The biaxial strain in the (100) plane is varied until the volume per atom of SnSiO4 (Cmmm), calculated with PBE in CP2K, lies within 0.1 Å³ of 10.1 Å³. Calculations are available only at -4.5, -3, -1.5 and 0 %.

The search starts at 0 %, which gives 10.3 Å³.

So far the result is too high, and stretching a crystal usually gives it more volume. The search therefore continues with −1.5 %, giving 10.1 Å³. That lies close enough to the target of 10.1 Å³, and the search stops here.